## The maximum gap near the Fermi level of point defects in crystals that contain tantalum and the search for a wanted value

The target is a maximum gap near the Fermi level of 3.164 eV, with a tolerance of 0.100 eV, and the candidates are 16 point defects in crystals that contain tantalum. Their maximum gap near the Fermi level is calculated one by one with PBEsol in VASP.

The change in volume per atom of each candidate, known from earlier calculations, is listed in the table below.

```
candidate  crystal structure                      defect  change in volume (%)
Li2TaNbO6                R-3  Hf-doped, cell of 40 atoms                 0.985
YScTa2O8                  P2  Nb-doped, cell of 24 atoms                −0.331
RbTaO3                  C2/m                     8.33% N                 0.966
CaZrTa2O8                 C2  Nb-doped, cell of 24 atoms                −0.110
Sc2TaNbO8                 P2  Cd-doped, cell of 24 atoms                 2.453
NaLiTa2O6                 R3  Nb-doped, cell of 40 atoms                −0.030
Ta2O5                   Cmmm                       20% N                 1.590
Ba2TaBiO6                R-3  Zr-doped, cell of 40 atoms                 0.116
La2TaNbO8                 P2  Lu-doped, cell of 24 atoms                −3.304
LuScTa2O8                 P2   W-doped, cell of 24 atoms                −0.646
Ba2ScTaO6               Pmm2  Cl-doped, cell of 40 atoms                 2.802
Li3TaO4                 C2/c   P-doped, cell of 32 atoms                 8.016
LaTaSi2O8              I-4m2                      25% Sb                 5.755
Ba4Ta2O9              P6_3/m  Sr-doped, cell of 30 atoms                −3.561
BaTa2O6                 Pbam                    8.33% Cl                 8.143
Cs3TaO8                I-42m  Cl-doped, cell of 24 atoms                10.568
```

Among point defects in crystals that contain tantalum, earlier results show that those with a larger change in volume per atom mostly have a smaller maximum gap near the Fermi level. This trend guided the choice of candidates.

The first candidate is Zr-doped Ba2TaBiO6, and its maximum gap near the Fermi level comes out as 2.196 eV. With the result too low, Sr-doped Ba4Ta2O9 is chosen next for its smaller change in volume per atom of −3.561 %. It gives 4.128 eV. A linear estimate from the two most recent results places the target near a change in volume per atom of −1.726 %. Among the crystals left, W-doped LuScTa2O8, with −0.646 %, is closest and yields 3.233 eV. With this result the search is complete: this crystal is the one that was looked for, and it took three runs to find it.